Selecting from crystals that contain calcium by Debye temperature

Using r2SCAN in VASP 6.6.1, we calculate the Debye temperature of one candidate after another from 14 crystals that contain calcium until one comes within 20 K of 214 K.

As a guide, the table below shows the mean atomic mass of each candidate, known beforehand.

```
candidate,mean atomic mass (u)
CaSi2 (P4_332),32.08
RbCaF3 (cubic perovskite),36.51
CaCdF4 (P4/mmm),38.08
Ca3AsBr3 (Pm-3m),62.12
CaSnO3 (cubic perovskite),41.36
CaMg2Bi2 (P-3m1),101.33
CaNi2 (cubic Laves),52.49
CaSn3 (Cu3Au type),99.05
CaCd2P2 (P-3m1),65.37
CaMg2N2 (P-3m1),23.34
SrCa3 (Cu3Au type),51.96
CaGe2PbO6 (Fm-3m),48.85
SrCaS2 (P4/mmm),47.95
CaMgSe2 (P4/mmm),55.58
```

Among crystals that contain calcium, a higher mean atomic mass has mostly gone together with a lower Debye temperature in earlier results, and this is used to choose among the candidates. Starting with CaCdF4, we obtain a Debye temperature of 405 K. As the result lies above the target, the next choice is CaCd2P2, with a higher mean atomic mass of 65.37 u. It gives 326 K. That is too high, so the next candidate is a crystal with a higher mean atomic mass: CaSn3, whose mean atomic mass is 99.05 u. It gives 217 K. The result fits the target, so this is the crystal in question. In all, three runs were made.